This search asks which of 9 crystals of two elements reaches a maximum zone-centre phonon frequency without LO shift of 513.52 cm⁻¹, within 10.00 cm⁻¹. We use revTPSS in VASP and calculate one candidate at a time. The following table gives, for each candidate, the bulk modulus found in earlier calculations.

| candidate | structure | bulk modulus (GPa) |
|---|---|---|
| ScN | rock salt | 207.5 |
| BeNi | CsCl type | 197.4 |
| PbS | rock salt | 59.2 |
| InAs | zinc blende | 53.6 |
| ZrN | rock salt | 260.6 |
| YSb | rock salt | 62.4 |
| HfN | rock salt | 284.6 |
| YAs | rock salt | 79.3 |
| NbMo | CsCl type | 232.3 |

Our choice was guided by earlier results for crystals of two elements, which show that those with a higher bulk modulus mostly also have a higher maximum zone-centre phonon frequency without LO shift. We begin the search with YSb and obtain a maximum zone-centre phonon frequency without LO shift of 167.52 cm⁻¹. This is too low, so we next take a crystal with a higher bulk modulus: ZrN, whose bulk modulus is 260.6 GPa. It gives 501.96 cm⁻¹. A straight line through the last two results puts the target at a bulk modulus of about 267.5 GPa. Of the candidates left, HfN comes nearest, with 284.6 GPa, and it gives 514.49 cm⁻¹. This is the crystal we were looking for, so the search ends here after three runs.